The question was which of 17 crystals that contain selenium had an effective electron mass of 0.21 mₑ, within 0.03 mₑ. The effective electron mass was calculated for one candidate at a time with PBE in GPAW.

The table below lists the minimum direct gap of the candidates, as obtained in earlier calculations.

\begin{tabular}{lrr}
\hline
candidate & structure & minimum direct gap (eV) \\
\hline
Ba3Te2Se & P-6m2 & 2.133 \\
Na2Li2TeSe & R3m & 2.123 \\
NaLi2ZrCuSe4 & P-42m & 2.339 \\
Mg2Hg2Te3Se & Cm & 0.338 \\
Al2Cu2TeSe3 & C2 & 0.803 \\
K2SeBr6 & Fm-3m & 1.963 \\
Be2CdHgSe4 & P3m1 & 0.653 \\
Rb2K2Se3S3 & Cm & 0.959 \\
Mg4Te3Se & P3m1 & 1.981 \\
CsReSe4 & I4\_1/amd & 0.670 \\
Ba4TeSe3 & Pm-3m & 1.844 \\
Pb2SeS & P-4m2 & 0.956 \\
ZnCd2Te2Se & P3m1 & 0.404 \\
Ge4Se5S3 & C2 & 1.909 \\
Hg2Pb2Se3S & Pm & 0.533 \\
Tl3AsSe3 & R3m & 0.851 \\
Na2ZnSe2 & Ibam & 1.811 \\
\hline
\end{tabular}

Previous results for crystals that contain selenium indicated that the minimum direct gap and the effective electron mass mostly rose together, with a larger minimum direct gap usually meaning a larger effective electron mass. This informed the selection.

First, Ba3Te2Se was calculated, with a result of 0.54 mₑ. This was too high, so a crystal with a smaller minimum direct gap was tried next: Na2ZnSe2, with a minimum direct gap of 1.811 eV. It gave 0.19 mₑ. It was thus the crystal the search had aimed at, and no further candidates were examined.